Runs with PET-MAD-S 1.6 in UPET are used to pin down the share of P replaced by As at which the lattice parameter c of Mg2PN3 (Cmc2_1) equals 4.7492 Å, to within 0.0040 Å. The set-up allows 0, 8.33, 12.5 and 25 % only, so any answer has to come from one of these.

We begin at 8.33 %, which gives 4.7371 Å. The result falls short of the target, but one run alone says nothing about the direction, so 25 % is tried next and gives 4.7953 Å. A straight line through the last two runs reaches the target at about 11.8 %. The nearest setting available is 12.5 %, which gives 4.7513 Å. Inside the tolerance, so no further runs are needed. Three runs in all.